Here 12 crystals of 5 elements are screened for an effective electron mass of 0.46 mₑ, within 0.02 mₑ. The effective electron mass of each candidate is computed separately with PBEsol in VASP 6.6.1. The table below lists the band gap for each candidate. The values come from earlier calculations.

| candidate | structure | band gap (eV) |
|---|---|---|
| KCaZrNbO6 | F-43m | 2.346 |
| Zn6Cd2TeSeS6 | Pm | 0.554 |
| La3Sc2Al2BiO12 | P-4 | 2.967 |
| CsRbTl2BrCl5 | Imm2 | 0.641 |
| Ge2Sn2TeSeS2 | P1 | 0.322 |
| CsRbTlBiCl6 | F-43m | 1.742 |
| Zn4Si2GeSnN8 | P1 | 1.885 |
| SrCaZrSnO6 | P4mm | 2.700 |
| Sc2AlGaS5O | Cm | 0.627 |
| Sc2TaNbGe4O16 | C2 | 2.982 |
| MgAlIn3CdO8 | R3m | 1.603 |
| BaCaGe2H4O8 | I-4 | 4.144 |

Earlier results for crystals of 5 elements point to a relation between band gap and effective electron mass. A larger band gap mostly comes with a larger effective electron mass. The search is guided by this relation. CsRbTl2BrCl5 is calculated first. The result is 0.25 mₑ. A result that is too low calls for a larger band gap. The candidate MgAlIn3CdO8 has 1.603 eV. It yields 0.23 mₑ. The result for MgAlIn3CdO8 runs against the expected trend. Thus the band gap is not the only factor. Since the result is too low, CsRbTlBiCl6 is chosen next for its larger band gap of 1.742 eV. It yields 0.27 mₑ. Being below the target, this calls for a candidate with a larger band gap. Zn4Si2GeSnN8, at 1.885 eV, gives 0.23 mₑ. The rule of thumb fails for Zn4Si2GeSnN8, whose result moved away from the target. The band gap does not determine everything. Being below the target, this calls for a candidate with a larger band gap. KCaZrNbO6, at 2.346 eV, gives 0.47 mₑ. This value is within the tolerance. The search thus ends after five runs with this crystal.